Using the unnamed code and PBEsol, the effective hole mass of 9 crystals that contain nitrogen is calculated candidate by candidate until one reaches 0.4 mₑ within 0.1 mₑ. For each candidate, the band gap from earlier calculations is listed here.

```
candidate         band gap (eV)
Sc2Al2InN5 (R3m)          0.825
LiH2N (I-4)               3.263
Sc4InBN6 (P3m1)           0.990
Ge3Sn3N8 (C2)             0.556
GaAlN2 (Pmc2_1)           2.963
Ga6PN5 (Cm)               0.452
TaNbN2 (Imm2)             0.391
BeCuN (P2_1/c)            0.439
Sc4Al3N7 (C2/m)           0.304
```

Here we rely on earlier results for crystals that contain nitrogen, in which a larger band gap mostly goes together with a larger effective hole mass.

1. The first candidate is Sc4InBN6, whose effective hole mass comes out as 0.6 mₑ.
2. Too high, then. Next is Sc2Al2InN5, whose band gap of 0.825 eV is smaller, and it yields 0.6 mₑ.
3. To bring the result down, the search picks a crystal with a smaller band gap: Ge3Sn3N8 (0.556 eV). It gives 1.5 mₑ.
4. Here the rule of thumb fails: Ge3Sn3N8 lies further from the target, so more than band gap matters. The search proceeds. To bring the value down, Sc4Al3N7 is calculated (band gap 0.304 eV, smaller): 0.4 mₑ.

Since this crystal meets the target, the search is complete after four runs.